Screening germanium vacancies by defect formation energy

Which of 10 germanium vacancies reaches a defect formation energy of 8.3 eV, within 0.4 eV? We answer by computing candidates in turn with SevenNet-0 in SevenNet 0.13.0.

Previous calculations provide the outward shift of the neighbours for all candidates. The table below collects them.

| candidate | crystal structure | defect | mean outward shift of neighbours (Å) |
|---|---|---|---|
| Si4Ge7Sn | P3m1 | Ge vacancy (site 2 of 7), cell of 35 atoms | -0.4 |
| ZrHfGe2O8 | I-4 | Ge vacancy (site 2 of 2), cell of 23 atoms | 0.2 |
| Si3Ge3N8 | Pm | Ge vacancy (site 3 of 3), cell of 27 atoms | 0.1 |
| Ge2SiN4 | Pm | Ge vacancy (site 1 of 4), cell of 41 atoms | 0.0 |
| SiGe3Sn2 | P3m1 | Ge vacancy (next to 1 Ge and 3 Sn), cell of 23 atoms | -0.4 |
| Mg4SiGe | P4/mmm | Ge vacancy, cell of 23 atoms | 0.0 |
| Si2Ge13Sn | P3m1 | Ge vacancy (site 8 of 13), cell of 63 atoms | -0.4 |
| Si11Ge | P3m1 | Ge vacancy, cell of 47 atoms | -0.2 |
| Si7Ge5 | Cm | Ge vacancy (site 2 of 5), cell of 23 atoms | -0.2 |
| MgGeO3 | R32 | Ge vacancy, cell of 39 atoms | 0.2 |

Among germanium vacancies, those with a larger outward shift of the neighbours mostly have a higher defect formation energy, according to earlier results. The search uses this trend.

1. We start with the Ge vacancy in Si2Ge13Sn, which gives 0.6 eV.
2. The result undershoots. A larger outward shift of the neighbours should help, so we take the Ge vacancy in Ge2SiN4 (0.0 Å). It returns 8.5 eV.

The target, 8.3 eV, is thus met by this crystal. In total the search took two runs.